We search 11 crystals of space group P3m1 for one with a volume per atom of 13.6 Å³ to within 0.8 Å³. Candidates are calculated one after another using PET-OMAD-S in UPET. The table below lists the known mean atomic mass of every candidate.

```
candidate   mean atomic mass (u)
Al5GaAs2N4                    34
Al2GaBiAs2                    80
TiCu                          56
Ti2WCN2                       53
Ge2SnTe2Se                   100
BeGeBi2                      125
InCuAgPd                      98
HgPbSe2                      141
CdHgTeSe                     130
Al6Sb2AsP3                    48
ZnGeN2                        42
```

Among crystals of space group P3m1, a higher mean atomic mass has mostly gone together with a larger volume per atom in earlier results, and the choice of candidates is guided by this. We start with Al6Sb2AsP3, which gives 23.5 Å³. This is too high, so a crystal with a lower mean atomic mass comes next: Al5GaAs2N4, whose mean atomic mass is 34 u. It gives 14.0 Å³. This crystal matches the target of 13.6 Å³ within the tolerance and is the one that was looked for.